**Searching crystals of three elements for a given effective hole mass**

Calculations with LDA, run in SIESTA 5.4.2, are made one candidate at a time to find which of 11 crystals of three elements reaches an effective hole mass of 0.62 mₑ, within 0.02 mₑ.

For each candidate, the band gap is already available from earlier calculations.

```
candidate     structure  band gap (eV)
TiSnF6            Fm-3m            2.7
LiYO2          P6_3/mmc            3.4
CaMgSe2            C2/m            2.2
Mg3Se2S          Cmc2_1            2.8
CdPbS2             R-3m            0.6
Al3BN4           Cmc2_1            3.7
AlIn3Se4             Cm            0.5
Ca3SnTe4          Pm-3m            0.4
Cu5AuBr6           P3m1            0.4
Cd5HgTe6           P3m1            0.4
HfPtGe     half-Heusler            1.2
```

Earlier results indicate that, for crystals of three elements, the effective hole mass is mostly larger where the band gap is larger. The choice of candidates follows this pattern.

1. The first candidate is AlIn3Se4, and its effective hole mass comes out as 0.16 mₑ.
2. To bring the value up, the search moves to a larger band gap. With 2.2 eV, CaMgSe2 is chosen, and it gives 0.37 mₑ.
3. Since the value is too low, we turn to LiYO2, with a larger band gap of 3.4 eV. The result is 1.28 mₑ.
4. A linear estimate based on the last two results points to a band gap of about 2.5 eV, and TiSnF6, the nearest remaining candidate at 2.7 eV, yields 0.63 mₑ.

With this result, the search has found its crystal after four runs.